At what biaxial strain in the (001) plane does the density of ZrTiSn2S8 (C2/m) come to 3.953 g/cm³, within 0.010 g/cm³? Calculations with PBEsol in SIESTA provide the answer. I could run the calculations only at the following settings: -3.6, -2.4, -1.2 and 0 %.

My first calculation was made at 0 % and gave 3.924 g/cm³.

It is known that stretching a crystal usually lowers its density. Because the current value was too low, this pointed to -2.4 % as the next setting, and the run there gave 4.072 g/cm³.

Since the target falls between the values at -2.4 % and 0 %, the next run was at -1.2 %, between the two. The result was 3.996 g/cm³.

The search ended without a match. The target of 3.953 g/cm³ falls between the results for the neighbouring settings -1.2 % and 0 %, but both lie outside the tolerance. I report 0 % as the closest, at 3.924 g/cm³, and linear interpolation places the target near -0.5 %.